Using UPET with PET-OMat-S+D3(BJ), we vary the strain along [010] under uniaxial stress for LiGaCl4 (C2/m) until its volume per atom comes to 21.18 Å³, within 0.03 Å³. Runs are possible only at -3, -1.5, 0, +1.5 and +3 %, so the answer is limited to these settings.

We start at 0 % and obtain 21.02 Å³. The value so far is too low. Since stretching a crystal usually gives it more volume, the next run moves to +1.5 %. It gives 21.19 Å³. The result is close enough to 21.18 Å³, and no further runs are needed.